The aim is a crystal with a minimum direct gap of 6.33 eV, within 0.20 eV, chosen from 13 crystals of four elements. Candidates are calculated one by one with r2SCAN+D4 in VASP. The geometries used here come from an earlier relaxation with r2SCAN+D3(BJ), which is a different method.

Each candidate comes with a known mean atomic mass, given in this table.

```
candidate            mean atomic mass (u)
AgBiPCl (R3m)                          96
CuBiSeCl2 (Cmcm)                       84
Ga3In3Te2Se4 (Cm)                      94
Na4SrTe2F2 (P4/mmm)                    53
Li2MgCdF6 (P4/mmm)                     26
MgGa2SiO6 (P-6m2)                      29
GaIn3Se3S (Cm)                         85
In4TeSeS2 (Cm)                         91
BiSbTeSe2 (R3m)                       123
Li2MgHgF6 (P4/mmm)                     35
Ga4Tl4Se7S (P3m1)                     105
BiSbTe2Se (C2/m)                      133
Li2MgZnF6 (P4/mmm)                     22
```

For crystals of four elements, I know from earlier results that the minimum direct gap mostly falls as the mean atomic mass rises. Where I need a smaller minimum direct gap, I pick a candidate whose mean atomic mass is higher.

1. My first choice is BiSbTeSe2, with a result of 0.79 eV.
2. Too low, then. I move to Li2MgZnF6, whose mean atomic mass is lower at 22 u, and get 6.31 eV.

The result lies within the tolerance of the target, which makes this the crystal I wanted.